### A search over strain along [001] under uniaxial stress for a target density of CoSnH3 (Cmcm)

Using PBE+D3(BJ) in VASP, we look for the strain along [001] under uniaxial stress at which the density of CoSnH3 (Cmcm) comes to 5.95 g/cm³, with a tolerance of 0.01 g/cm³. Our runs are limited to the settings -1.5, 0, +1.5 and +3 %.

The search starts at 0 %, where the result is 6.01 g/cm³.

The current value is too high, and stretching a crystal usually lowers its density. The next setting is therefore +1.5 %. It returns 5.95 g/cm³.

Since the value is within the tolerance, the search ends.